Target: a density of 5.822 g/cm³ for Ga3AsN2 (P3m1), within 0.009 g/cm³. I vary the biaxial strain in the (0001) plane and calculate with r2SCAN, using VASP. Only -1, -0.5, 0, +0.5 and +1 % can be computed, so I stay with those.

Starting point +0.5 %. Result: 5.804 g/cm³. I need to correct a value that is too low. Given that stretching a crystal usually lowers its density, the setting to try is -0.5 %. It yields 5.894 g/cm³.

The target lies between the results at -0.5 % and +0.5 %, so I try 0 %. It gives 5.849 g/cm³. I found no setting within the tolerance. Between the neighbours 0 % and +0.5 % the result passes 5.822 g/cm³, at about +0.30 % if I draw a straight line. The nearer of the two is +0.5 %, with 5.804 g/cm³.